Matching a desired maximum gap near the Fermi level within arsenic-doped crystals

We search 11 arsenic-doped crystals for a maximum gap near the Fermi level of 1.054 eV within 0.100 eV. The maximum gap near the Fermi level of each candidate is calculated separately with PBE in VASP.

The distance to the site's neighbours of each candidate is known from earlier calculations. The values are listed below.

```
candidate      crystal structure                                                              defect  mean distance to neighbours (Å)
Cd2SeS                      P3m1                                          As-doped, cell of 36 atoms                             2.62
Ca2ZrHfS6                     R3                                          As-doped, cell of 30 atoms                             2.90
ZnBeS2                      P3m1  As-doped, −3% biaxial strain in the (0001) plane, cell of 36 atoms                             2.26
Y4MgZnSe8                  F-43m                                          As-doped, cell of 28 atoms                             2.80
Be4Se3S                    P-43m                                          As-doped, cell of 32 atoms                             2.23
Ba3Zn3P2TeO14               P321                                          As-doped, cell of 46 atoms                             1.72
TlSbPF                       R3m                                          As-doped, cell of 28 atoms                             2.43
RuSi                       P2_13                                          As-doped, cell of 32 atoms                             2.77
Si5Ge                       C2/m                                          As-doped, cell of 24 atoms                             2.47
C                        diamond                                          As-doped, cell of 54 atoms                             1.79
Al2GaBP4                      Pm                                          As-doped, cell of 32 atoms                             2.10
```

Earlier results for arsenic-doped crystals show that those with a larger distance to the site's neighbours mostly have a smaller maximum gap near the Fermi level. This guides the choice among the candidates. The first candidate is As-doped Si5Ge, with a maximum gap near the Fermi level of 0.353 eV. The value lies below the target. The next choice is As-doped ZnBeS2, with a smaller distance to the site's neighbours of 2.26 Å. It gives 2.674 eV. The last two results, joined by a straight line, point to a distance to the site's neighbours of about 2.41 Å. As-doped TlSbPF is nearest among those left (2.43 Å) and gives 0.637 eV. The search ended without a match after three runs. Based on the results so far and the search rule, the sought crystal should have a distance to the site's neighbours between 2.26 Å and 2.43 Å. None of the untried candidates falls in this range. The closest result was that of As-doped TlSbPF, with 0.637 eV.